## Adjusting biaxial strain in the (001) plane to set the volume per atom of BaSrZrSnO6 (F-43m)

Target: a volume per atom of 14.506 Å³ (tolerance 0.020 Å³) for BaSrZrSnO6 (F-43m), adjusted through the biaxial strain in the (001) plane. Method: rigid-ion Morse, LAMMPS 22 Jul 2025. Within this data set, the setting takes the values -0.8, 0, +0.8 and +1.6 % only.

At 0 %, the first calculation yields 14.162 Å³.

The value obtained so far is too low, and stretching a crystal usually gives it more volume. The search therefore moved to +0.8 %, where the result is 14.326 Å³.

A linear estimate based on the last two runs gives about +1.68 %. Of the available settings, +1.6 % is closest. It yields 14.494 Å³.

The result agrees with the target of 14.506 Å³ within the tolerance, so no further runs were made.